Screening sheets that contain scandium by ionisation energy

Which of 11 sheets that contain scandium has an ionisation energy of 5.95 eV, within 0.07 eV? We calculate the ionisation energy one candidate at a time with PBE+D3(BJ) in VASP. For each candidate, the mean nearest-neighbour distance is already known from earlier calculations:

| candidate | form | mean nearest-neighbour distance (Å) |
|---|---|---|
| ScAgBr4 | 2 layers | 2.6779 |
| Sc4Te3Se3 | single layer | 2.7080 |
| ScSbTe2Se | single layer | 2.8830 |
| ScGaS3 | single layer | 2.3367 |
| ScBiS3 | single layer | 2.5452 |
| ScInS3 | single layer | 2.5099 |
| ScAgP2S6 | single layer | 2.1643 |
| Sc2Te2Se | single layer | 2.8204 |
| ScCl3 | 4 layers | 2.4917 |
| ScAsS3 | single layer | 2.3880 |
| Sc2Sb2Te3S3 | single layer | 2.6540 |

The choice follows a trend from earlier results for sheets that contain scandium: where the mean nearest-neighbour distance is larger, the ionisation energy is mostly lower. For ScBiS3, the first candidate, we get 6.51 eV. We are above the target and move to a larger mean nearest-neighbour distance: ScAgBr4, at 2.6779 Å, yields 5.98 eV. This crystal meets the criterion, and the search closes.